# Finding a crystal with a given mean nearest-neighbour distance among crystals of space group P6_3/mmc

The target is a mean nearest-neighbour distance of 2.6434 Å, with a tolerance of 0.0300 Å, and the candidates are 11 crystals of space group P6_3/mmc. Their mean nearest-neighbour distance is calculated one by one with PBEsol in VASP. The table below lists the candidates together with their mean atomic mass, which is already known.

| candidate | mean atomic mass (u) |
|---|---|
| AlAgS2 | 50 |
| Hf2AlC | 99 |
| NiSiGe | 53 |
| Ba3BiN | 127 |
| HfCuSn | 120 |
| TaB2 | 68 |
| C | 12 |
| CaCuAs | 60 |
| LaSeF | 79 |
| Cu2AuSn3 | 113 |
| Hf2S | 130 |

The choice was guided by a trend seen in earlier results for crystals of space group P6_3/mmc, namely that a higher mean atomic mass mostly comes with a larger mean nearest-neighbour distance.

1. As a starting point, AlAgS2 is calculated, giving a mean nearest-neighbour distance of 2.3457 Å.
2. The value falls short of the target, and the search therefore moves to a higher mean atomic mass. For LaSeF, with a mean atomic mass of 79 u, the result is 2.6582 Å.

This value meets the target within the tolerance, so this crystal is the one being looked for.